The task is to find the pressure that gives Ba2TiO4 (P4/mmm) a shortest interatomic distance of 1.945 Å, to within 0.002 Å. The runs use r2SCAN+rVV10 in the unnamed code. Calculations are available only at the following settings: 0, 0.3, 0.7, 1.5, 3, 5, 7.5 and 10 GPa.

We start at 0 GPa and obtain 1.964 Å.

The value so far is too high. Since pressure usually brings the atoms closer together, the next run moves to 0.3 GPa, which gives 1.961 Å.

The linear estimate from the last two runs is about 1.90 GPa. We take 1.5 GPa, the nearest setting available, and obtain 1.953 Å.

A straight line through the last two runs reaches the target at about 2.70 GPa. The nearest available setting is 3 GPa, which gives 1.945 Å.

Here the result meets the tolerance, and the search ends.